**Sn3Se5S (single layer): biaxial strain in its plane required for a given band gap**

Task: find the biaxial strain in its plane that brings the band gap of Sn3Se5S (single layer) to 0.921 eV (tolerance 0.005 eV). Method: PBE, program: VASP. The set of settings for which results can be obtained is limited to -1, 0, +1 and +2 %.

The first run, at 0 %, gives 0.883 eV. The value is too low, and the direction is not yet known. A second run at +2 % gives 0.950 eV.

The linear estimate from the last two runs is about +1.1 %. The next run is at the nearest setting, +1 %, and gives 0.919 eV. The deviation from the target 0.921 eV is within the tolerance. The search ends here.